The question is which of 9 films that contain bismuth has a surface energy of 0.500 J/m², within 0.020 J/m². The surface energy is calculated with PBEsol in Quantum ESPRESSO 7.5, one candidate at a time.

The following values of the mean nearest-neighbour distance were calculated earlier. There is one per candidate.

\begin{tabular}{lrrr}
\hline
candidate & crystal structure & film & mean nearest-neighbour distance (Å) \\
\hline
Rb5Sr2Bi3(100) & I4/mmm & 11.7 Å & 3.5492 \\
LiBiO3(11-20) & R-3c & 10.8 Å & 1.9531 \\
Sr2Bi(100) & I4/mmm & 10.1 Å & 3.3567 \\
SrBi2O6(11-20) & P-31m & 5.6 Å & 2.0867 \\
MgTiBi2O6(11-20) & R-3 & 8.5 Å & 2.0004 \\
CaBi2(001) & Cmcm & 4.5 Å & 3.0659 \\
Bi2TeO2(101) & I4/mmm & 3.8 Å & 2.3152 \\
Ba2TaBiO6(010) & C2/m & 6.0 Å & 2.1005 \\
Bi2SO2(101) & I4/mmm & 10.9 Å & 2.3258 \\
\hline
\end{tabular}

Candidates are chosen with one trend in mind. In earlier results for films that contain bismuth, those with a larger mean nearest-neighbour distance mostly show a lower surface energy. The first candidate is CaBi2(001). Its surface energy comes out as 0.576 J/m². The value is too high. The next crystal, Sr2Bi(100), has a larger mean nearest-neighbour distance of 3.3567 Å. The result is 0.495 J/m². This crystal reaches 0.500 J/m² within the tolerance. The search stops here.